**Choice of the biaxial strain in the (001) plane for a wanted mean nearest-neighbour distance in CuSn3O4 (P4mm)**

The mean nearest-neighbour distance of CuSn3O4 (P4mm) is to be brought to 2.105 Å, within 0.002 Å. The required biaxial strain in the (001) plane is found by runs with r2SCAN+D3(BJ), done in VASP 6.6.1. Only the settings -1.6, -0.8, 0, +0.8 and +1.6 % are available for runs.

The starting point is 0 %. There, 2.114 Å is found. The present value is too high. The side to search is set by a known relation: stretching a crystal usually moves its atoms apart. Accordingly -1.6 % is used. It yields 2.097 Å. The target is placed at about -0.85 % by a straight line through the last two runs. The run at -0.8 %, the nearest setting, gives 2.105 Å. The target of 2.105 Å is therefore reached within the tolerance. The search stops here.